## Dependence of the lattice parameter a of InCdCuO3 (P3m1) on pressure

Calculations with r2SCAN in VASP 6.6.1 locate the pressure that brings the lattice parameter a of InCdCuO3 (P3m1) to 3.239 Å, within 0.004 Å. The runs are restricted to 0, 5, 10, 15 and 20 GPa.

The first run, at 0 GPa, gives 3.304 Å. The result is too high, and because pressure usually shortens the lattice parameters, the correction points toward 10 GPa. The run there gives 3.257 Å. By a straight line through the two latest runs, the target lies at about 13.8 GPa, so 15 GPa is next, giving 3.242 Å. This is within the tolerance of the target, and the search ends.